At which biaxial strain in the (0001) plane does the band gap of ZnS (P6_3mc) come to 3.124 eV? The tolerance is 0.020 eV. To answer this, I ran HSE06 calculations in VASP 6.6.1. The structures used here come from an earlier relaxation with PBEsol. We were limited to runs at 0, +1.2, +2.4 and +3.6 %.

At +2.4 %, the first run gives 3.269 eV. So far the value is too high. A single run cannot show the direction. The next run is at +3.6 %. It gives 3.129 eV. The target of 3.124 eV is met within the tolerance. The search took two runs.